Selection of a crystal with a given maximum zone-centre phonon frequency without LO shift from crystals that contain phosphorus

Among 10 crystals that contain phosphorus, a crystal with a maximum zone-centre phonon frequency without LO shift of 1051 cm⁻¹ (tolerance 10 cm⁻¹) is sought. Candidates are calculated one after the other with r2SCAN using the unnamed plane-wave code. Values of the volume per atom are available for all candidates from earlier calculations. They are set out in the following table.

| candidate | structure | volume per atom (Å³) |
|---|---|---|
| Zr2PC | P-3m1 | 15.7 |
| AlIn3As2P2 | R3m | 25.7 |
| ZrPdP2 | P4/nmm | 16.0 |
| Ga3BiP2 | P3m1 | 23.8 |
| Al2PN | R3m | 15.0 |
| AlGa2InP4 | Amm2 | 21.6 |
| Ga5Sb3P2 | R3m | 25.3 |
| Ba3P2O8 | R-3m | 14.7 |
| Al3Ga2InP6 | Pm | 21.3 |
| Nb2AsP | P-6m2 | 16.8 |

The choice is guided by earlier results for crystals that contain phosphorus, in which the maximum zone-centre phonon frequency without LO shift is mostly lower where the volume per atom is larger.

A first calculation is made for AlIn3As2P2, giving 428 cm⁻¹.

Since the result is too low, a smaller volume per atom is required. The candidate Al2PN (15.0 Å³) gives 658 cm⁻¹.

The value falls short of the target. Next, Ba3P2O8 is chosen for its smaller volume per atom (14.7 Å³), and 1045 cm⁻¹ is obtained.

This crystal is accordingly taken as the one that was looked for, and no further crystals are examined.